The task: find the strain along [100] under uniaxial stress that gives CuSnO2 (P4mm) a Fermi velocity of 3.604 ×10⁵ m/s, within 0.005 ×10⁵ m/s. We calculate with PBE+D3(BJ) in CP2K. The runs exist for -3, -2, -1 and 0 %, and for no other settings.

We start at -3 %. The result is 3.712 ×10⁵ m/s. The first run used a setting at one end of the range and gave a value that is too high. Only settings on one side remain. The next run therefore uses -2 %, which gives 3.696 ×10⁵ m/s. The value moves toward the target but stops short. We push on to -1 %. This gives 3.665 ×10⁵ m/s.

One step more in the same direction: 0 %. The result is 3.603 ×10⁵ m/s. At 0 % we get 3.603 ×10⁵ m/s. That meets the target, after four runs in total. We interpolate between the runs. Exactly 3.604 ×10⁵ m/s comes at about -0.02 %.

Each run from the steps above has one row in the table. The rows follow the order of the runs.

| strain (%) | mean Fermi velocity (×10⁵ m/s) |
|---|---|
| -3 | 3.712 |
| -2 | 3.696 |
| -1 | 3.665 |
| 0 | 3.603 |